We want to find, among 15 crystals that contain calcium, one with a minimum direct gap of 0.574 eV, give or take 0.100 eV. Candidates are calculated one after another with LDA in VASP. For the structures, we used geometries relaxed with r2SCAN.

For every candidate, the mean atomic mass is known in advance and is listed below.

| candidate | mean atomic mass (u) |
|---|---|
| CaGaAsO (P6_3mc) | 50 |
| CaInAsO (P6_3mc) | 61 |
| Ca2SiO4 (P-3m1) | 25 |
| Ba2CaWO6 (I4/m) | 59 |
| Ca2SiO4 (I4/mmm) | 25 |
| Ba3CaNb2O9 (P6_3/mmc) | 52 |
| Ca2SO (Pmma) | 32 |
| CaAlAsO (P6_3mc) | 39 |
| Ca2ZrTiO6 (P4/mmm) | 32 |
| BaSrCa2Sb2O (I4mm) | 81 |
| CaMg2ZnCd2S6 (Cm) | 48 |
| Ca2SiO4 (P6_3mc) | 25 |
| Ca3V2O8 (C2/m) | 27 |
| Ca3GeS (Imma) | 45 |
| Ca2SiGeO6 (Fm-3m) | 28 |

Previous results for crystals that contain calcium point to a trend: a higher mean atomic mass mostly comes with a smaller minimum direct gap. The search follows this trend.

Starting with CaGaAsO, the result is 1.498 eV. Since the value is too high, a crystal with a higher mean atomic mass comes next. That is CaInAsO, at 61 u, and it yields 0.696 eV. Too high, then, so we look for a higher mean atomic mass and pick BaSrCa2Sb2O (81 u). The result is 0.567 eV. BaSrCa2Sb2O meets the target with 0.567 eV, after three runs in all.